PtSi (Pnma): finding the biaxial strain in the (001) plane that gives the wanted volume per atom

At what biaxial strain in the (001) plane does the volume per atom of PtSi (Pnma) come to 15.345 Å³ within 0.030 Å³? I determined this with MACE-MPA-0 calculations in MACE. The available runs cover -1.2, 0, +1.2 and +2.4 % and nothing in between.

I start at 0 % and get 15.176 Å³. At this point the value was too low, and it is known that stretching a crystal usually gives it more volume. Following that, I tried +1.2 %, which gave 15.349 Å³. That is within the tolerance, so I ended the search here after two runs. Between the runs, the interpolated setting for exactly 15.345 Å³ is about +1.17 %.